### Worked example: searching crystals that contain magnesium for a target effective hole mass

Here is a search problem. Which of these 11 crystals that contain magnesium has an effective hole mass of 2.28 mₑ to within 0.04 mₑ? We answer it with the unnamed plane-wave code at the r2SCAN level, one candidate after another.

For each candidate, the band gap is known from earlier calculations and is shown in the table.

```
candidate	structure	band gap (eV)
MgGeO2	P2_1/m	2.80
MgZnCd2Se4	Amm2	1.57
MgCdH3F	Amm2	2.36
MgZnSn6O8	P1	1.44
MgHgS2	P3m1	1.16
MgGeS3	R-3	1.23
Mg2GaCuSe4	I-42m	1.43
MgMnCu4Si2S8	Pm	1.53
Mg2Pb2TeSe3	P3m1	1.70
Mg4ZnCd2O7	Cm	1.87
Sr2CaMgF8	I4/mmm	7.02
```

This trend holds for crystals that contain magnesium in earlier results: a larger band gap mostly comes with a larger effective hole mass. It helps us decide which candidate to try.

1. Starting with MgGeO2, we get 1.09 mₑ.
2. Being below the target, the result points to a larger band gap. For Sr2CaMgF8 (band gap 7.02 eV), the calculation gave 2.28 mₑ.

This crystal meets the target, and we have found it after two runs.